**Films that contain aluminium: screening by minimum direct gap**

Among 15 films that contain aluminium, the one with a minimum direct gap of 0.571 eV, within 0.080 eV, is sought. Candidates are calculated one after another with r2SCAN, using VASP. The candidates and their mean nearest-neighbour distances, taken from earlier calculations, are as follows.

\begin{tabular}{lrrr}
\hline
candidate & crystal structure & film & mean nearest-neighbour distance (Å) \\
\hline
GaAlP2(11-20) & P3m1 & 3.8 Å & 2.281 \\
GaAlAs2(11-20) & R3m & 6.1 Å & 2.438 \\
InAlSb2(11-20) & R3m & 6.7 Å & 2.709 \\
AlBN2(11-20) & R3m & 7.1 Å & 1.591 \\
Al2Ge2O7(001) & C2/c & 13.7 Å & 1.742 \\
Al2GaAsP2(11-20) & P3m1 & 7.8 Å & 2.347 \\
Al3As2P(100) & I-4m2 & 6.0 Å & 2.391 \\
AlTlAsP(11-20) & P3m1 & 6.2 Å & 2.440 \\
Al2B3As5(100) & C2 & 12.4 Å & 2.171 \\
Al4GeO8(001) & C2/m & 15.1 Å & 1.783 \\
AlGa2As2P(010) & Cm & 4.0 Å & 2.330 \\
AlAs(11-20) & wurtzite & 14.0 Å & 2.433 \\
AlGa2As3(11-20) & P3m1 & 6.0 Å & 2.438 \\
Al4PN3(11-20) & P3m1 & 4.9 Å & 1.887 \\
Al2Ga3As5(100) & I-4m2 & 6.0 Å & 2.439 \\
\hline
\end{tabular}

Earlier results for films that contain aluminium show that a larger mean nearest-neighbour distance mostly goes with a smaller minimum direct gap. This tendency guided the choice of candidates. Starting with Al4GeO8(001), the calculated value is 2.779 eV. To lower the result, a candidate with a larger mean nearest-neighbour distance is selected: AlTlAsP(11-20) (2.440 Å), giving 1.080 eV. A straight line through the last two results puts the target at a mean nearest-neighbour distance of about 2.637 Å. Of the remaining candidates, InAlSb2(11-20) comes nearest, with 2.709 Å, and gives 0.572 eV. As the result lies within the tolerance, the search ended with this crystal.